The aim is to determine the share of Hf replaced by Nb at which the Young's modulus of HfC (rock salt) reaches 502.0 GPa to within 3.0 GPa. The question is addressed through calculations with PBEsol in VASP. Runs were possible at 0, 25, 50 and 100 % only, and the discussion below is confined to these settings.

The search begins at 0 %, where the result is 457.1 GPa. With the initial run placed at the end of the range and its result lying below the target, every remaining candidate setting lies on a single side. Of these, 25 % is taken next, and it gives 494.8 GPa.

The value moved towards the target but did not reach it. A calculation further along, at 50 %, gives 501.2 GPa. This is sufficiently close to the target value of 502.0 GPa, and the search ends here.